### Share of C replaced by Si and the mean nearest-neighbour distance of Nb2CO (Imm2)

At which share of C replaced by Si does the mean nearest-neighbour distance of Nb2CO (Imm2) come to 2.254 Å, within a tolerance of 0.003 Å? This is established through calculations with r2SCAN using the unnamed code. Calculations can be performed only at the following settings: 0, 33.3, 66.7 and 100 %.

The search begins at 66.7 %, where the result is 2.282 Å. This value is too high, and a single run does not indicate in which direction to proceed. A second run is therefore made at 100 %, giving 2.346 Å.

The previous step moved away from the target, so the search turns to 33.3 %, on the opposite side. This yields 2.252 Å. The value falls within the accepted tolerance, which brings the search to an end after three runs.